Finding the strain along [0001] under uniaxial stress at which AlGaIn2O6 (P-6m2) reaches a target transverse strain

Calculations with PBE in VASP were used to determine the strain along [0001] under uniaxial stress at which AlGaIn2O6 (P-6m2) attains a transverse strain of -0.45 %, within 0.05 %. Only the settings -1.6, -0.8, +0.8 and +1.6 % are accessible in the present set of runs.

We started at -0.8 %, which gives 0.25 %.
At this stage the result was too high. It is known that a crystal that is stretched in one direction usually shrinks across it, so +0.8 % was chosen next, giving -0.24 %.
From a straight line through the two most recent points, the target lies at roughly +1.49 %. At +1.6 %, the closest setting available, we obtain -0.45 %.
This lies within the tolerance, and the search for -0.45 % ended after three runs.